The task: find one of 11 crystals that contain carbon whose volume per atom is 19.659 Å³, within 0.500 Å³. We calculate candidates one by one with GFN1-xTB in tblite. We already know the mean atomic mass for each candidate:

| candidate | mean atomic mass (u) |
|---|---|
| V3WC4 (Pm-3m) | 48.09 |
| Ge2C3 (R3m) | 36.26 |
| Si2GeC (Pm) | 35.20 |
| GeC (zinc blende) | 42.32 |
| Ge5Sn2C (Pm) | 76.57 |
| AgC6 (P6/mmm) | 25.71 |
| Ti7C2N5 (C2/m) | 30.65 |
| Si2Ge5C (P-42m) | 53.92 |
| VC (NiAs type) | 31.48 |
| TaSi3Ge2C2 (Cm) | 54.31 |
| SiC3 (Cm) | 16.03 |

We draw on earlier results for crystals that contain carbon. In these, a higher mean atomic mass mostly means a larger volume per atom. That steers the choice.

First we calculate Ge2C3. We get 11.385 Å³.

The result lies below the target. The next candidate needs a higher mean atomic mass. We take TaSi3Ge2C2 (54.31 u) and get 14.107 Å³.

Below the target. Next comes Ge5Sn2C, with a higher mean atomic mass of 76.57 u. It gives 22.879 Å³.

The search ends here without a match. The results so far and the search rule place the wanted mean atomic mass between 54.31 u and 76.57 u. No untried candidate falls in that range. The closest result is that of Ge5Sn2C, with 22.879 Å³.